At which share of Mg replaced by Zn does the electronic permittivity of Mg2GeO4 (spinel) reach 4.0, within 0.1? We answer this with calculations using PBEsol in VASP. Only a fixed set of settings is available. These are 0, 25, 50, 75 and 100 %.

The first setting tried is 100 %. It yields 4.6. The first run sits at one end of the available settings. Its value is too high. Settings on one side remain to be tried. Next comes 50 %, with a result of 4.0. This result matches 4.0 within the tolerance. So the search is complete.